The task is to find the strain along [100] under uniaxial stress at which FeCo2Sn3 (Cmmm) has a uniaxial stress of -1.88 GPa, to within 0.20 GPa. Each run uses PBEsol in VASP. Runs can only be done at -1, -0.5, +0.5 and +1 %. Nothing in between is available.

The search begins at -0.5 %, with a result of -0.94 GPa.

The value so far is too high. Since more stretching needs more tensile stress, the next run moves to -1 %, which gives -1.91 GPa. This lies within the tolerance, and the search ends.